A longitudinal speed of sound of 4.98 km/s, to within 0.06 km/s, is sought among 8 crystals that contain cobalt. Each candidate in turn is calculated with PET-OMat-S in UPET. For each candidate, the mean nearest-neighbour distance is already known from previous calculations and is tabulated below.

| candidate | structure | mean nearest-neighbour distance (Å) |
|---|---|---|
| MnCo7 | Cmm2 | 2.4600 |
| CoNiTe2 | R-3m | 2.6284 |
| Mn3CrCo4Ge4 | C2/m | 2.4230 |
| TaCo2Ir | P4/mmm | 2.6425 |
| K3Co2Cl7 | I4/mmm | 2.6454 |
| MgTi2CoO6 | R3 | 1.9178 |
| CoCu2Ag | P4/mmm | 2.5523 |
| Co2Ni3Pd2Pt | Pmm2 | 2.5660 |

Earlier results for crystals that contain cobalt show that those with a larger mean nearest-neighbour distance mostly have a lower longitudinal speed of sound. This trend, which holds for crystals that contain cobalt, guides the choice of candidates.

For CoCu2Ag, the first candidate, the longitudinal speed of sound comes out at 4.56 km/s. The result is below the target, which points to a crystal with a smaller mean nearest-neighbour distance. MnCo7, whose mean nearest-neighbour distance is 2.4600 Å, gives 5.03 km/s. This is the crystal sought, as its value is close enough to 4.98 km/s.